Using VASP with PBE, the search determines the strain along [0001] under uniaxial stress at which the mean nearest-neighbour distance of MgSnAs2 (R3m) equals 2.621 Å, within a tolerance of 0.001 Å. Calculations are limited to a fixed set of settings, namely -3, -1.5, 0, +1.5 and +3 %.

A first calculation at 0 % yields 2.615 Å.

It is known that stretching a crystal usually moves its atoms apart. With the value so far too low, the workflow continues on the side this indicates and calculates +3 %, which yields 2.621 Å.

Since the result falls inside the tolerance, the search is complete after two runs.